For H4CSN2 (Pnma), the pressure giving a minimum direct gap of 3.080 eV within 0.020 eV is located by calculations with rVV10 in VASP. Calculations are available only at the following settings: 0, 2, 4, 6 and 8 GPa.

At 0 GPa, the first run yields 3.159 eV. The first run used the extreme setting at one end of the available range, and its value was already too high. Only settings on one side of it could therefore bring the value down, and the next run used 4 GPa, which gave 2.943 eV. A linear estimate based on the last two runs points to about 1.5 GPa, and the nearest available setting, 2 GPa, yields 3.082 eV. This meets the target within the tolerance. In total, three runs were needed.